Among 12 films that contain hafnium, the aim was an ionisation energy of 7.16 eV to within 0.20 eV. Each candidate was calculated in turn with HSE06 in VASP 6.6.1. The structures had been relaxed beforehand with PBE.

Earlier calculations had given the band gap for every candidate, as listed below.

\begin{tabular}{lrrr}
\hline
candidate & crystal structure & film & band gap (eV) \\
\hline
HfTiO4(001) & P2/c & 5.1 Å & 4.5 \\
Zr3Hf2O10(100) & – & 9 Å, Hf at the surface & 4.5 \\
HfC(110) & zinc blende & 14.3 Å & 0.8 \\
HfO2(001) & I4\_1/amd & 10.6 Å & 5.1 \\
HfSiO4(10-10) & P6\_3mc & 5.1 Å & 6.1 \\
HfSiTe4(110) & Cmc2\_1 & 7.6 Å & 0.9 \\
HfSiSe(100) & P4/nmm & 3.6 Å & 0.5 \\
HfPbS3(010) & Pnma & 3.8 Å & 3.3 \\
ZrHfO4(100) & I-4m2 & 4.0 Å & 6.1 \\
ZrHfTi2O8(100) & I-4m2 & 10.2 Å & 4.5 \\
HfSi2O6(001) & – & 8 Å, Hf at the surface & 2.1 \\
HfAl2PbO6(11-20) & P-3m1 & 3.5 Å & 3.8 \\
\hline
\end{tabular}

Earlier results for films that contain hafnium showed that those with a larger band gap mostly had a higher ionisation energy, and this guided the choice. For the first candidate, ZrHfTi2O8(100), the ionisation energy came out as 8.08 eV. Since the result was too high, we chose HfPbS3(010), with a smaller band gap of 3.3 eV. It gave 7.03 eV. This was the crystal the search had been looking for, found after two runs.